## The formation energy of crystals that contain scandium and the search for a given value

Using MACE-MPA-0 in MACE 0.3.16, I calculated the formation energy for one candidate at a time, to find which of 13 crystals that contain scandium reaches −1.4438 eV/atom within 0.1000 eV/atom.

Earlier calculations provide the mean nearest-neighbour distance for all of the candidates, which I list here.

| candidate | mean nearest-neighbour distance (Å) |
|---|---|
| Y2ScTaO7 (Cmmm) | 2.1054 |
| Sc6CoTe2 (P-62m) | 2.8393 |
| YSc2Al2N5 (R3m) | 2.1806 |
| ScNbPb2O6 (Pmm2) | 2.0645 |
| YSc2BiO6 (P-3m1) | 2.1283 |
| ScCo3B2 (P6/mmm) | 2.1657 |
| ScCoSi (Pnma) | 2.4354 |
| ScPt5 (P6/mmm) | 2.7199 |
| Sc3GaN4 (Pm-3m) | 2.2344 |
| ScAl2InO6 (P-3m1) | 1.9389 |
| Sc2TaNbO8 (Cmmm) | 2.0156 |
| ScPb2SbO6 (Fm-3m) | 2.1909 |
| SrScCuS3 (Cmcm) | 2.4665 |

The search was guided by a trend seen in earlier results for crystals that contain scandium, namely that a larger mean nearest-neighbour distance mostly comes with a higher formation energy.

1. The first candidate was ScNbPb2O6, for which the formation energy came out as −2.4032 eV/atom.
2. As the value was too low, I moved to Sc3GaN4, whose mean nearest-neighbour distance of 2.2344 Å is larger. It gave −1.4324 eV/atom.

This is the crystal sought. The search took two runs in total.